A target minimum direct gap of 1.23 eV, with a tolerance of 0.01 eV, is set for KLiNb2Se4 (P-3m1). The required strain along [11-20] under uniaxial stress is located by calculations with PBEsol in ABINIT. Runs are possible only at the following settings: 0, +1, +2 and +3 %.

At 0 %, a value of 1.33 eV is obtained in the first run. +2 % was chosen next and gave 1.26 eV. It was selected because the first run, made at an extreme setting, gave a value that was too high, which leaves only the settings on one side. A linear estimate from the last two runs places the target at about +2.9 %. The run is made at +3 %, the nearest available setting, and gives 1.23 eV. The target of 1.23 eV is met at +3 %, with 1.23 eV, after three runs.